## Searching crystals that contain carbon for a wanted band gap

This entry searches 15 crystals that contain carbon for one with a band gap of 2.495 eV, allowing 0.100 eV. I calculate candidates in turn with mTASK, using VASP. All structures had first been relaxed using r2SCAN.

Each candidate's mean atomic mass is already available and appears in the table below.

| candidate | structure | mean atomic mass (u) |
|---|---|---|
| Ca2HgC3N6 | C2/m | 33.4 |
| CaC2 | rutile | 21.4 |
| Ti3SiC2 | P6_3/mmc | 32.6 |
| Al2CO | I-42d | 20.5 |
| Mg2HgC3N6 | C2/m | 30.8 |
| YAl2CNO | R-3m | 30.8 |
| SiCN2 | Pmn2_1 | 17.0 |
| Ga5In3C6 | Pm | 54.7 |
| HgSn2C3N6 | C2/m | 46.5 |
| LuAl2CNO | R-3m | 45.2 |
| ScAl2CNO | R-3m | 23.5 |
| CuBC4N4 | P-43m | 17.8 |
| Al2AsCNO | R-3m | 28.5 |
| Cd2HgC3N6 | C2/m | 45.5 |
| Ga5Tl3C6 | Pm | 73.8 |

For crystals that contain carbon, earlier results suggest that a higher mean atomic mass mostly goes with a smaller band gap, and the choice of candidates follows this. Starting with YAl2CNO, the band gap is 0.893 eV. The result is below the target. I turn to a crystal with a lower mean atomic mass, SiCN2 (17.0 u), which gives 2.446 eV. With this, the crystal that meets the target of 2.495 eV is found, and the search ends.